Of 13 crystals that contain carbon, we looked for one with a minimum direct gap of 3.16 eV to within 0.20 eV, calculating the minimum direct gap with AM05 in SIESTA 5.4.2 for one candidate at a time. The geometries used here came from an earlier relaxation with PBEsol.

The table gives the mean atomic mass of each candidate, known in advance.

| candidate | mean atomic mass (u) |
|---|---|
| VInC2 (R3m) | 47 |
| VAlC2 (R3m) | 25 |
| VGaC2 (R3m) | 36 |
| CdSiCS (P3m1) | 46 |
| Si2CO6 (C222) | 18 |
| SiC (P6_3mc) | 20 |
| SiC (R3m) | 20 |
| Si2CO6 (C2) | 18 |
| GeSiC2 (R3m) | 31 |
| SiC (zinc blende) | 20 |
| NaC (I4_1/acd) | 18 |
| TiSiC2 (P3m1) | 25 |
| VTlC2 (R3m) | 70 |

We relied on a trend seen earlier for crystals that contain carbon, where those with a higher mean atomic mass mostly had a smaller minimum direct gap.

The first candidate was CdSiCS, with a minimum direct gap of 0.76 eV.

To bring the value up, we picked VAlC2, with a lower mean atomic mass of 25 u, and obtained 1.46 eV.

This was too low, so the next candidate had a lower mean atomic mass: Si2CO6 (C222), at 18 u. It gave 6.24 eV.

Since the result was too high, we chose SiC (P6_3mc), with a higher mean atomic mass of 20 u. It gave 2.97 eV.

This was the crystal the search had been looking for, found after four runs.